This search looked for the strain along [100] under uniaxial stress that brought the uniaxial stress of In2PbP2 (Cmcm) to 1.347 GPa, within 0.200 GPa, using PBEsol calculations in Quantum ESPRESSO 7.5. The calculations could be set up only at the following settings: -1.6, -0.8, +0.8 and +1.6 %.

A first run was made at -1.6 %, giving -2.114 GPa. The value so far was too low. Since more stretching needs more tensile stress, the next run used +0.8 %, which gave 0.950 GPa. The last step went the right way but not far enough, so the next run was at +1.6 %, further on. It gave 1.817 GPa. Since +0.8 % and +1.6 % are neighbouring settings and their results enclosed 1.347 GPa, no further runs were possible. Neither was within the tolerance. The closest value, 0.950 GPa, came from +0.8 %, and a straight line between the two results reached the target at about +1.17 %.